We searched for the biaxial strain in the (001) plane that brought the density of ReW3Se6S2 (Pm) to 9.61 g/cm³, to within 0.01 g/cm³, using GFN1-xTB calculations in tblite. Only a fixed set of settings was available for the simulations: 0, +0.5, +1 and +1.5 %.

At +1.5 %, the starting point, the result was 9.47 g/cm³. The value so far was too low. Since stretching a crystal usually lowers its density, the next run used +1 %, which gave 9.53 g/cm³.

A straight line through the last two runs reached the target at about +0.33 %. The nearest available setting was +0.5 %, which gave 9.61 g/cm³. The value was within the tolerance of the target, which ended the search after three runs.